## The longitudinal speed of sound of crystals that contain silver and the search for a wanted value

This section follows a search among 10 crystals that contain silver for a longitudinal speed of sound of 5.453 km/s, within 0.090 km/s, in which the candidates are calculated one at a time with PET-OMat-S in UPET.

What is known in advance is the mean atomic mass of each candidate, set out below.

| candidate | mean atomic mass (u) |
|---|---|
| CuAg2Rh (Cmmm) | 96 |
| TaAgO3 (cubic perovskite) | 67 |
| Cu3AgPt (Cm) | 99 |
| Ag2Bi2SeS3 (R-3m) | 101 |
| Cu2AgRh (P2/m) | 84 |
| CuAg2HgAs2S6 (P1) | 69 |
| CoCu2Ag (P4/mmm) | 73 |
| Ti2AlAg (P4/mmm) | 58 |
| AgRhRu2 (P3m1) | 103 |
| Al5Cu4Ag (C2/m) | 50 |

Earlier results for crystals that contain silver show that those with a higher mean atomic mass mostly have a lower longitudinal speed of sound. This guides the choice among the candidates. For the first candidate, Ag2Bi2SeS3, the longitudinal speed of sound is found to be 3.252 km/s. This is too low, so a crystal with a lower mean atomic mass comes next: Ti2AlAg, whose mean atomic mass is 58 u. It gives 5.489 km/s. The value lies within the tolerance, so this is the crystal the search was meant to find.